# Which of the films with (110) faces has the ionisation energy we are after?

Here the goal is an ionisation energy of 6.1 eV, to within 0.2 eV, and the candidates are 14 films with (110) faces. Using HSE06@PBE in GPAW, we calculate them one at a time. These calculations start from structures that had already been relaxed with another method, PBE.

The table below collects the band gap of each candidate, taken from earlier calculations.

```
candidate	crystal structure	film	band gap (eV)
Li2BrCl(110)	P4/mmm	16.0 Å	6.489
Na2LiGaAs2(110)	Cmce	13.9 Å	1.307
K3GaP2(110)	C2/c	14.6 Å	1.773
ZrHfO4(110)	I4_1/a	7.2 Å	5.510
GeSnO4(110)	I4_1md	4.7 Å	3.525
BaSrCl2F2(110)	Imma	4.3 Å	6.813
PtSnSe4(110)	Imma	10.9 Å	0.911
Si(110)	diamond	15.5 Å, H-capped	1.513
Pb2TeS(110)	P4/mmm	6.3 Å	1.306
LiAgF2(110)	I-42d	9.2 Å	3.583
Na2Te(110)	antifluorite	10.4 Å	2.796
In2SbAs(110)	–	9 Å, As at the surface	0.948
LiInTe2(110)	I-42d	13.8 Å	2.313
SnPbTe2(110)	P4/mmm	16.2 Å	0.689
```

Past results for films with (110) faces point the way, since a larger band gap in these crystals has mostly come with a higher ionisation energy.

In2SbAs(110) goes first, and its ionisation energy comes out at 5.0 eV.

The result is below the target, so we turn to a crystal with a larger band gap, namely LiInTe2(110) (2.313 eV), which gives 6.1 eV.

This crystal fits the target of 6.1 eV, and the search ends here.